The task is to find the biaxial strain in the (001) plane that brings the volume per atom of PtSn2 (fluorite) to 23.15 Å³, within 0.02 Å³, using PET-OMat-S in UPET. Before guessing, remember that the setting can only be -2.4, -1.6, -0.8 and 0 %, because those are the runs we are able to do.

At 0 %, the first calculation comes out at 23.39 Å³. With the value too high, and given that stretching a crystal usually gives it more volume, the next setting to try is -0.8 %. It gives 23.27 Å³. If the change were linear, the target would be at about -1.60 %. Nearest to that is -1.6 %, and the run there gives 23.14 Å³. Close enough to 23.15 Å³, and the search ends after three runs.